Strain along [100] under uniaxial stress as a control on the volume per atom of Nb3Al2Mo3 (Pmm2)

To determine the strain along [100] under uniaxial stress that gives Nb3Al2Mo3 (Pmm2) a volume per atom of 16.103 Å³ (within 0.010 Å³), I performed calculations with PBEsol in CP2K. The available data are limited to the settings -0.8, 0, +0.8 and +1.6 %.

I started the search at 0 %, where the value comes out as 15.959 Å³. It is known that stretching a crystal usually gives it more volume. With the current value too low, this points me towards +0.8 %, where the result is 16.028 Å³. Drawing a straight line through the two most recent points, I expect the target at about +1.67 %. The nearest setting I can use is +1.6 %, giving 16.098 Å³. The result falls within the tolerance, and three runs were enough to reach it.

All of the runs discussed so far appear in the table that follows, in the order in which I performed them.

```
strain (%)  volume per atom (Å³)
0                         15.959
0.8                       16.028
1.6                       16.098
```